Finding a target formation energy within crystals of space group Immm

Which of 9 crystals of space group Immm has a formation energy of 0.17 eV/atom, within 0.04 eV/atom? Candidates are calculated one by one with PBE in VASP 6.6.1.

Candidates and their volume per atom, from earlier calculations:

```
candidate   volume per atom (Å³)
ScTiB4                      9.27
AlCu2Ag2                   14.97
TmNi10Mo2                  12.59
V9Co4NiSi8                 12.62
Nd6Ni2Sn                   28.14
LaDyNi10                   13.85
Sc2AlN3                    10.60
HoV2Fe10                   12.82
Er3V9Pd2                   17.55
```

Earlier results for crystals of space group Immm show that a larger volume per atom mostly goes with a higher formation energy. This guides the choice. The first candidate is ScTiB4. Its formation energy comes out as -0.93 eV/atom. Below target, so Er3V9Pd2 is chosen for its larger volume per atom of 17.55 Å³. It yields 0.19 eV/atom. Er3V9Pd2 meets the target with 0.19 eV/atom, after two runs.